Calculations at the PET-OMat-S level in UPET 0.3.1 are used here to find, one by one, which of 12 crystals of three elements has a density of 2.6 g/cm³, within 0.3 g/cm³.

Below, each candidate is listed with its known mean atomic mass.

| candidate | mean atomic mass (u) |
|---|---|
| Au3SiSn3 (Cm) | 139.30 |
| YAl8Fe4 (I4/mmm) | 40.63 |
| Al2CdS4 (I-4) | 42.09 |
| CaCO3 (Ama2) | 20.02 |
| YIn4N5 (I4/mmm) | 61.82 |
| NbRu3O8 (Cmmm) | 43.68 |
| La2MgIn9 (P-3m1) | 111.29 |
| SrEuAl8 (Cmmm) | 45.54 |
| ScZr3N (Cmcm) | 66.53 |
| Si7GeSn2 (Imm2) | 50.66 |
| Ni4PdPt2 (R3m) | 104.48 |
| Sc2AlAs3 (P-6m2) | 56.94 |

Earlier results for crystals of three elements show that those with a higher mean atomic mass mostly have a higher density. This guides the choice among the candidates.

A first calculation on SrEuAl8 yields 3.5 g/cm³.

Since the result is too high, YAl8Fe4 is chosen next for its lower mean atomic mass of 40.63 u, and it gives 4.6 g/cm³.

That is further from the target than before, so the mean atomic mass of YAl8Fe4 did not predict it well. The search continues. Since the result is above the target, CaCO3 is chosen next for its lower mean atomic mass of 20.02 u. Its result is 2.6 g/cm³.

Here the result is within the tolerance around the target 2.6 g/cm³, so this is the crystal sought.